Problem: find the strain along [0001] under uniaxial stress for which the volume per atom of TiTa2Co9 (P-3m1) equals 11.719 Å³ within a tolerance of 0.010 Å³. Calculations use PBE in VASP 6.6.1. Consider only -1.2, 0, +1.2 and +2.4 %, since runs at any other setting are not possible here.

A first calculation at 0 % gives 11.801 Å³. With the value too high, the next setting is chosen on the side indicated by the fact that stretching a crystal usually gives it more volume. This is -1.2 %, and the result is 11.720 Å³. This meets the target of 11.719 Å³ within the tolerance. The search ends after two runs.